# Tuning the in-plane stress of InGaZnO4 (R3m) by biaxial strain in the (0001) plane

Calculations with PBE, run in the unnamed plane-wave code, were set up to find the biaxial strain in the (0001) plane at which the in-plane stress of InGaZnO4 (R3m) reached 3.223 GPa, give or take 0.400 GPa. Only a fixed set of settings was available for the simulations: -1.5, -0.75, +0.75 and +1.5 %.

The initial run was made at −0.75 % and gave −1.966 GPa.
The value so far was too low. Since more stretching needs more tensile stress, the next run used +0.75 %, which gave 1.790 GPa.
Fitting a straight line to the last two runs gave an estimate of about +1.32 %. The closest available setting was +1.5 %, and it yielded 3.433 GPa.
That settled it. The result lay within the tolerance, and three runs had been enough.